Finding the biaxial strain in the (100) plane that gives In2SiGeO7 (Cm) a chosen in-plane stress

The target is an in-plane stress of -1.64 GPa for In2SiGeO7 (Cm), with a tolerance of 0.30 GPa. We vary the biaxial strain in the (100) plane and calculate each setting with MACE-MPA-0 in MACE. We can run the calculation at -1.5, -0.75, +0.75 and +1.5 %, and at no other setting.

The first run, at -1.5 %, gives -2.93 GPa.

The result so far is too low, and more stretching needs more tensile stress. On that basis the search continues with +0.75 %, which returns 1.42 GPa.

A straight line through the last two runs reaches the target at about -0.83 %. The nearest available setting is -0.75 %, which gives -1.45 GPa.

This is within the tolerance, so the search ends here.

For reference, every run is collected in the following table in the order it was carried out.

\begin{tabular}{lr}
\hline
strain (\%) & in-plane stress (GPa) \\
\hline
-1.5 & -2.93 \\
0.75 & 1.42 \\
-0.75 & -1.45 \\
\hline
\end{tabular}